The question is at which biaxial strain in the (110) plane the volume per atom of TaNb2AlW4 (P4/mmm) reaches 17.11 Å³, within 0.03 Å³. It is answered by r2SCAN calculations in VASP. No settings other than 0, +1.2, +2.4 and +3.6 % are accessible for the runs.

At 0 %, a value of 16.60 Å³ is found in the first run. Because stretching a crystal usually gives it more volume, a value that is too low indicates on which side the next setting should lie. The setting +2.4 % was taken and yielded 16.96 Å³. The linear estimate from the last two runs is about +3.4 %. At +3.6 %, the closest setting available, 17.12 Å³ is obtained. With 17.12 Å³ at +3.6 %, the target is reached. The search took three runs.

The runs are summarised below in the order in which they were made.

<table>
<tr><th>strain (%)</th><th>volume per atom (Å³)</th></tr>
<tr><td>0</td><td>16.60</td></tr>
<tr><td>2.4</td><td>16.96</td></tr>
<tr><td>3.6</td><td>17.12</td></tr>
</table>